Target: a Fermi velocity of 5.283 ×10⁵ m/s for WMoN2 (Pmm2), within 0.020 ×10⁵ m/s, set by biaxial strain in the (100) plane. Runs use PBE in VASP 6.6.1. Settings other than -3, -2, -1 and 0 % are not available.

The search begins at −2 %, giving 5.319 ×10⁵ m/s. This is too high, and one run does not show which way to go, so a second run follows at −3 %. It gives 5.366 ×10⁵ m/s. By a straight line through the last two results, the target lies at about −1.2 %. Run at the nearest setting, −1 %: 5.223 ×10⁵ m/s. No setting meets the tolerance. The target 5.283 ×10⁵ m/s lies between the results for −2 % and −1 %, but neither is close enough. The nearest is −2 %, with 5.319 ×10⁵ m/s. Linear interpolation reaches the target at about −1.6 %.